**Searching films with (100) faces that contain selenium for a chosen surface energy**

Our task is to find a crystal. It should have a surface energy of 0.21 J/m², within 0.02 J/m². The candidates are 13 films with (100) faces that contain selenium, and we calculate them one by one with PBE in Quantum ESPRESSO. Earlier calculations give the mean nearest-neighbour distance of each candidate. The table below lists these values.

```
candidate,crystal structure,film,mean nearest-neighbour distance (Å)
BaSeO4(100),Pnma,9.2 Å,1.8353
Pb3SeS2(100),Imm2,4.3 Å,2.7859
SnPb4Se5(100),I4/mmm,4.4 Å,2.8401
Zn5TeSe2S2(100),I-4m2,8.1 Å,2.3939
In2Se3(100),Imm2,10.4 Å,2.5597
SrCo2SeC(100),I4mm,7.2 Å,2.1369
Zn5TeSe4(100),I-4m2,6.2 Å,2.4585
Cd4PbSe5(100),Imm2,8.9 Å,2.6732
Co2SeC(100),Pmn2_1,8.3 Å,1.9397
Cd3TeSeS(100),Imm2,6.6 Å,2.6232
Zn5Se3S2(100),I-4m2,4.0 Å,2.3258
Nb2GeSe(100),Imm2,3.4 Å,2.5780
Cd2HgTe2Se(100),I-4m2,6.9 Å,2.7436
```

Earlier work on films with (100) faces that contain selenium gives us a hint. If the mean nearest-neighbour distance is larger, the surface energy is mostly lower. We follow this hint when choosing. Let us begin with Cd3TeSeS(100). Its surface energy is 0.27 J/m². The value lies above the target. The next candidate should have a larger mean nearest-neighbour distance. Cd2HgTe2Se(100) has 2.7436 Å, and it gives 0.20 J/m². So this crystal matches the target of 0.21 J/m². We can stop the search now.